**Strain along [11-20] under uniaxial stress as a control on the volume per atom of Ge3Sn (R3m)**

We ask at which strain along [11-20] under uniaxial stress the volume per atom of Ge3Sn (R3m) reaches 26.065 Å³, within 0.030 Å³, and answer this with SevenNet-l3i5 calculations in SevenNet. Calculations are available only at the following settings: -3, -1.5, 0, +1.5 and +3 %.

The first run, at 0 %, gives 26.333 Å³. The current value is too high, and the physics offers a clear guide here: stretching a crystal usually gives it more volume. Following this, the search turns to -1.5 %, where the value is 26.198 Å³. A linear estimate from the last two results places the target near -3.0 %. We therefore run at -3 %, the closest available setting, and obtain 26.062 Å³. The value falls within the tolerance, and the search stops here, having used three runs.